To see at which biaxial strain in the (001) plane MnSi (P2_13) attains a volume per atom of 11.528 Å³, within 0.010 Å³, we run a sequence of calculations with PBE in GPAW. The calculations are limited to a fixed set of settings, namely -1.5, -1, -0.5 and 0 %, and no values in between are available.

At 0 %, the starting point, the result is 11.608 Å³.

The value so far is too high. Since stretching a crystal usually gives it more volume, the next setting should lie on the side this indicates, and so we take −0.5 %, which gives 11.527 Å³.

With this the target of 11.528 Å³ is reached within the tolerance, and the search ends after two runs.

An interpolation between the runs places exactly 11.528 Å³ at roughly −0.494 %.